Among 10 crystals that contain manganese, one with a net spin moment per atom of 1.8 μB, within 0.1 μB, is sought. Calculations use PBEsol in SIESTA, for one candidate at a time. The crystal structures had been relaxed with r2SCAN before these calculations.

The table below gives the density of states near the Fermi level of every candidate. These values come from earlier calculations.

<table>
<tr><th>candidate</th><th>DOS within 0.2 eV of the Fermi level (states/eV per atom)</th></tr>
<tr><td>MnCo5Pd2 (I4/mmm)</td><td>1.07</td></tr>
<tr><td>Mn3Pb (Cu3Au type)</td><td>1.37</td></tr>
<tr><td>MnInCo2 (Heusler)</td><td>1.08</td></tr>
<tr><td>Mn4AsC2Cl (P-6m2)</td><td>0.52</td></tr>
<tr><td>Mn3Ge (Cu3Au type)</td><td>1.14</td></tr>
<tr><td>Sr3Mn2O5 (Immm)</td><td>0.18</td></tr>
<tr><td>MnCo2Pb (Heusler)</td><td>0.44</td></tr>
<tr><td>MnFePt6 (P4/mmm)</td><td>0.80</td></tr>
<tr><td>MnFe2Pt5 (I4/mmm)</td><td>0.88</td></tr>
<tr><td>La2MnAlSe6 (Fm-3m)</td><td>0.20</td></tr>
</table>

Earlier work on crystals that contain manganese shows a trend. A higher density of states near the Fermi level mostly comes with a larger net spin moment per atom. The next candidate is chosen with this in mind.

For MnFePt6, the first candidate, the net spin moment per atom is 1.1 μB. The result is too low. We turn to a higher density of states near the Fermi level and choose Mn3Ge (1.14 states/eV per atom). It yields 1.8 μB. This is the crystal that was looked for. The search took two runs.